Find the biaxial strain in the (0001) plane for which the maximum zone-centre phonon frequency without LO shift of Al2GaInP4 (R3m) equals 466 cm⁻¹, within 1 cm⁻¹. The calculations use PBEsol and run in the unnamed plane-wave code. Only the following settings can be computed: -3, -2, -1 and 0 %.

First, a run at 0 %. This gives 456 cm⁻¹.

Step 2. The value from the first run is too low. That run used an end setting, so all remaining settings lie on one side of it. We take −2 % next. The result is 466 cm⁻¹. That is within the tolerance, and no further run is needed.